Which of the crystals that contain selenium has the minimum direct gap we want?

The search here runs through 10 crystals that contain selenium, looking for a minimum direct gap of 2.255 eV within 0.090 eV. Each candidate is calculated in turn with HSE06@PBE, using GPAW. The atoms sit where a prior relaxation with PBEsol placed them. The mean atomic mass of every candidate is already known and is listed below.

```
candidate            mean atomic mass (u)
Li4H4SeSO10 (P1)                     15.1
Zn4Te3Se (P-4m2)                     90.4
ZnCd2Se3 (P3m1)                      87.9
Mg2GeSe2O2 (Cm)                      44.5
NaLiGa2Se4 (C222_1)                  60.7
Cd4Te3Se (P-43m)                    113.9
LiHSe (Pmc2_1)                       29.0
PbSe (zinc blende)                  143.1
ZrSe2 (I-42d)                        83.1
ZrHf3Se8 (P-42m)                    104.9
```

Earlier results for crystals that contain selenium show that those with a higher mean atomic mass mostly have a smaller minimum direct gap, which helps guide the choice.

The search starts with NaLiGa2Se4, which gives 2.821 eV. Since the value is above the target, ZnCd2Se3 follows, its mean atomic mass of 87.9 u being higher. It returns 1.517 eV. Going by a straight line through the last two results, the target should sit at a mean atomic mass of about 72.5 u. Next comes ZrSe2 (83.1 u), giving 2.794 eV. After three runs, the search ends without a match. Judging by the results so far and the rule that steered the search, the crystal being sought should have a mean atomic mass between 83.1 u and 87.9 u, yet none of the untried candidates falls in that range. The nearest result came from ZrSe2, at 2.794 eV.